We have 12 elemental crystals. We want one with a Young's modulus of 115.9 GPa, give or take 20.0 GPa. Each candidate is calculated in turn, using LDA in VASP 6.6.1. Earlier calculations give the mean nearest-neighbour distance of each candidate. They are listed below.

| candidate | structure | mean nearest-neighbour distance (Å) |
|---|---|---|
| Zr | P6/mmm | 2.93 |
| Sn | Pm-3m | 3.01 |
| Fe | fcc | 2.39 |
| Ti | fcc | 2.83 |
| Hf | P6/mmm | 2.88 |
| Pb | hcp | 3.41 |
| Se | P3_221 | 2.45 |
| Cu | fcc | 2.49 |
| Rh | fcc | 2.66 |
| Tc | fcc | 2.70 |
| Mo | bcc | 2.70 |
| Ge | Pm-3m | 2.66 |

For elemental crystals, past results show a trend. When the mean nearest-neighbour distance is larger, the Young's modulus is mostly lower. We let this guide the search.

Our first calculation is for Sn. It gives 45.8 GPa. With the result below the target, the search moved to Hf, whose mean nearest-neighbour distance is smaller at 2.88 Å, and obtained 162.0 GPa. Fit a straight line to the last two points. The target falls at a mean nearest-neighbour distance of roughly 2.93 Å. We pick Zr (2.93 Å), the nearest one left. We get 114.7 GPa. So this is the crystal that matches the target of 115.9 GPa. The search ends.